# Tuning the band gap of Mg2ZnO3 (P-3m1) through the biaxial strain in the (0001) plane

For Mg2ZnO3 (P-3m1), the biaxial strain in the (0001) plane is varied until the band gap reaches 4.566 eV within 0.020 eV. Each run is an HSE03 calculation in VASP. All structures were first relaxed with PBEsol, and these relaxed structures were used here. The data set covers 0, +1, +2 and +3 % and no intermediate settings.

At +3 %, the starting run gives 4.327 eV.

With the first run at an extreme setting and a result below the target, there is no room to go further out. The search continues with +2 % and obtains 4.463 eV.

A linear estimate from the previous two runs gives about +1.2 %. Next comes +1 %, the nearest available setting, with 4.558 eV.

Since this lies within the tolerance of the target, no further runs are needed.